Crystals of space group P-6m2 that contain arsenic: search for a given elastic constant C44

Goal: find among 8 crystals of space group P-6m2 that contain arsenic a crystal whose elastic constant C44 is 19.85 GPa, within 0.50 GPa. Each candidate was calculated separately with LDA in GPAW 26.7.0. The formation energy of each candidate was already known from earlier calculations and is listed below.

```
candidate  formation energy (eV/atom)
BaNaAs                          −0.75
Y4As2S3                         −1.74
CaLiAs                          −0.96
BaLiAs                          −0.98
BaPdAs                          −0.94
SrLiAs                          −0.99
Y4AsPS3                         −1.73
BaAgAs                          −0.79
```

We used a trend from earlier results for crystals of space group P-6m2 that contain arsenic: those with a higher formation energy mostly have a lower elastic constant C44. For Y4AsPS3, the first candidate, the result was 31.35 GPa. Too high. The next candidate, BaLiAs, had a higher formation energy of −0.98 eV/atom and came out at 19.84 GPa. It was within the tolerance, so this crystal was the one sought and the search stopped.